# Searching crystals of space group Cmcm for a target minimum direct gap

Calculations with PBEsol in CP2K, made for one candidate at a time, are to find which of 10 crystals of space group Cmcm has a minimum direct gap of 4.588 eV, within 0.080 eV. From earlier calculations, the volumes per atom of the candidates are as follows.

```
candidate  volume per atom (Å³)
SrHfO3                    13.48
SrCaTi2O6                 11.56
BaCdSO                    21.75
SrO2                      17.51
NaIO2F2                   15.97
BaZnSO                    19.49
TaBiO4                    14.03
TlPbI3                    40.55
BaMgSO                    20.59
K2TeOF4                   18.35
```

Among crystals of space group Cmcm, a larger volume per atom has mostly gone together with a smaller minimum direct gap in earlier results, and the choice of candidates follows this trend.

The calculation for the first candidate, TlPbI3, yields 1.884 eV. Too low a result calls for a smaller volume per atom. The choice falls on K2TeOF4, whose volume per atom is 18.35 Å³, and it gives 4.583 eV. The value matches 4.588 eV within the tolerance, so this is the crystal sought.